### Pressure as a control of the density in Na2S (antifluorite)

For Na2S (antifluorite), we seek the pressure giving a density of 2.152 g/cm³, with a tolerance of 0.030 g/cm³, from PBE+D3(BJ) calculations carried out in VASP 6.6.1. Calculations are available only at 0, 1.5, 3 and 6 GPa.

At 1.5 GPa, the first calculation yields 2.032 g/cm³. It is known that pressure raises the density. As the result was too low, the search moved to 3 GPa and obtained 2.106 g/cm³. We continue in the same direction to 6 GPa, since the previous step did not go far enough. This gives 2.234 g/cm³. The target of 2.152 g/cm³ lies between the results for 3 GPa and 6 GPa, which are neighbouring settings, but neither is within the tolerance. The closer one is 3 GPa, with 2.106 g/cm³. Linear interpolation between the two reaches the target at about 4.1 GPa.